# Pressure as a control parameter for the density of GeS (rock salt)

The question is at which pressure the density of GeS (rock salt) reaches 5.00 g/cm³, within 0.05 g/cm³. We answer it with PBEsol calculations in VASP. Keep in mind that calculations are possible at 0, 5, 10 and 15 GPa and at no other settings.

The starting point is 0 GPa, with a result of 4.58 g/cm³.

Known from physics: pressure raises the density. With the current value too low, the search moves to 5 GPa and obtains 4.87 g/cm³.

Since the last step moved toward the target but fell short, we continue in the same direction to 10 GPa, which yields 5.11 g/cm³.

Result of the search: no setting found. Neighbouring settings 5 GPa and 10 GPa give values on either side of the target of 5.00 g/cm³, and both are outside the tolerance. Closest setting: 10 GPa, at 5.11 g/cm³. Linear estimate for the target: about 7.7 GPa.